The goal is a density of 6.17 g/cm³ for ZrTiN2 (P4/mmm), with a tolerance of 0.01 g/cm³. We vary the strain along [001] under uniaxial stress and calculate each case with PBE in VASP 6.6.1. The available settings are limited to -1.5, 0, +1.5 and +3 %. Other settings cannot be computed.

Our first run is at −1.5 %. It yields 6.35 g/cm³. Here the result is too high. Since stretching a crystal usually lowers its density, we can tell where to look rather than guess. The next run uses 0 %, and it yields 6.30 g/cm³. A straight line through the last two runs reaches the target at about +3.9 %. The nearest available setting is +3 %, which gives 6.18 g/cm³. The run at +3 % gives 6.18 g/cm³, which is close enough to 6.17 g/cm³. The search ends after three runs.

For reference, all of these runs are collected in the table that follows. They appear in the order in which they were carried out.

| strain (%) | density (g/cm³) |
|---|---|
| −1.5 | 6.35 |
| 0 | 6.30 |
| 3 | 6.18 |